I want the band gap of C (diamond) to come to 7.932 eV, within 0.050 eV, and I search for the thickness of a hydrogen-capped film with (110) faces that achieves this with SCC-DFTB+LJ calculations in DFTB+. I can only run the calculations at 3.8, 5, 6.3 and 7.5 Å, so the answer must be picked from these settings.

At 3.8 Å, the first result is 8.558 eV. Too high on the first run, at a setting that cannot be pushed further: so the remaining candidates all lie on one side. The next run uses 5 Å and gives 7.948 eV. The result lies within the tolerance, so I am done after two runs.